A crystal with the wanted band gap among crystals of space group R-3 that contain fluorine

To find which of 9 crystals of space group R-3 that contain fluorine reaches a band gap of 2.193 eV (within 0.200 eV), I calculated candidates one after the other using PBEsol in GPAW. Earlier calculations already give the volume per atom of every candidate, listed below.

| candidate | volume per atom (Å³) |
|---|---|
| MgTiF6 | 14.3 |
| CdPtF6 | 13.8 |
| NaAsF6 | 14.5 |
| CrSnF6 | 15.0 |
| ZnPtF6 | 12.3 |
| KAsF6 | 14.3 |
| PdPtF6 | 13.2 |
| CaSnF6 | 17.5 |
| MgZrF6 | 15.9 |

For crystals of space group R-3 that contain fluorine, previous results suggest that the volume per atom and the band gap mostly rise together. Candidates with a larger volume per atom should therefore have a larger band gap, and I chose on that basis.

Starting with MgZrF6, I got a band gap of 6.989 eV.

Too high, so I picked PdPtF6, whose volume per atom of 13.2 Å³ is smaller. Its result was 0.000 eV.

A straight line through the last two results puts the target at a volume per atom of about 14.0 Å³. Of the candidates left, CdPtF6 comes nearest (13.8 Å³), and it gave 2.233 eV.

Since this is within the tolerance, this crystal is the answer, found after three runs.